## Which of the crystals that contain nitrogen has the wanted band gap

We search among 10 crystals that contain nitrogen for one with a band gap of 1.798 eV within 0.070 eV, computing one candidate after the other with PBE in FLEUR MaX-R8.1. The calculations start from structures already relaxed with PBEsol.

Each candidate comes with a known mean atomic mass, listed below.

\begin{tabular}{lrr}
\hline
candidate & structure & mean atomic mass (u) \\
\hline
Li3N & P6/mmm & 8.7 \\
Ca2ZnN2 & I4/mmm & 34.7 \\
Sr2HN & R-3m & 47.6 \\
TaNbCN & P4/mmm & 75.0 \\
ZrTiVN3 & P3m1 & 38.7 \\
Al3Ga2BN6 & P31m & 26.3 \\
GaAl3N4 & Pm-3m & 25.8 \\
TaVCN & P3m1 & 64.5 \\
Zr4TiN5 & R-3m & 48.3 \\
AlSbN2 & Pmc2\_1 & 44.2 \\
\hline
\end{tabular}

We let earlier results guide the choice: for crystals that contain nitrogen, the band gap is mostly smaller where the mean atomic mass is higher. We start with Al3Ga2BN6, which gives 3.425 eV. The value lies above the target, so the next candidate has a higher mean atomic mass: Sr2HN at 47.6 u, giving 1.831 eV. With this the target 1.798 eV is reached, and this crystal is our answer. The search uses two runs.